### Search over biaxial strain in the (001) plane for a target band gap in InBiO3 (Pnma)

The aim here is to find the biaxial strain in the (001) plane at which the band gap of InBiO3 (Pnma) reaches 2.26 eV within 0.01 eV, using PBE+D3 calculations in CP2K. Runs are available at 0, +1, +2 and +3 % and at no other settings, which means the setting in question can only be one of these.

At 0 %, the first value obtained is 2.30 eV. The first run sat at one end of the available settings, and its value came out too high. That left settings on one side only, so the search moved to +2 %, which gave 2.22 eV. A straight line through the last two runs reaches the target at about +1.0 %, so the nearest available setting, +1 %, is taken next and gives 2.26 eV. Since the value is within the tolerance, the search ends at this run, having used three runs in total.

The table below lists every run described above, in the order in which it was carried out.

| strain (%) | band gap (eV) |
|---|---|
| 0 | 2.30 |
| 2 | 2.22 |
| 1 | 2.26 |